# MgCdS2 (P-4m2) with the biaxial strain in the (001) plane varied to match a required mean nearest-neighbour distance

The exercise asked at which biaxial strain in the (001) plane the mean nearest-neighbour distance of MgCdS2 (P-4m2) reached 2.448 Å, within 0.001 Å. Calculations with PBEsol+D3 in GPAW 26.7.0 were used to answer it. Only 0, +1, +2 and +3 % were open to calculation, so the answer had to be chosen from among these values.

At 0 %, the first calculation gave 2.444 Å. At this stage the value was too low. It is known that stretching a crystal usually moves its atoms apart. The search therefore continued with +2 %, and the result was 2.452 Å.

According to a straight line through the two latest points, the target lay near +1.0 %. A run at +1 %, as close to this as possible, gave 2.448 Å. At +1 %, the value of 2.448 Å met the target, and three runs had been needed in all.